# Screening crystals with the wurtzite structure by band gap

Which of 13 crystals with the wurtzite structure has a band gap of 1.87 eV, within 0.20 eV? The band gap is calculated with r2SCAN+rVV10 in VASP 6.6.1, one candidate at a time. The geometries used here were relaxed with PBEsol in an earlier step.

The candidates and their known mean atomic masses:

```
candidate  mean atomic mass (u)
ZnTe                         96
MgTe                         76
MgO                          20
ZnS                          49
WN                           99
GaP                          50
LiBr                         43
GaN                          42
SnC                          65
InP                          73
SiGe                         50
AlN                          20
MgS                          28
```

In earlier results for crystals with the wurtzite structure, those with a higher mean atomic mass mostly have a smaller band gap. The choice of candidate follows this trend.

The first run, on MgO, yields 4.09 eV. A higher mean atomic mass should lower the result, so GaP (50 u) follows and gives 1.73 eV. This is the crystal the search was looking for.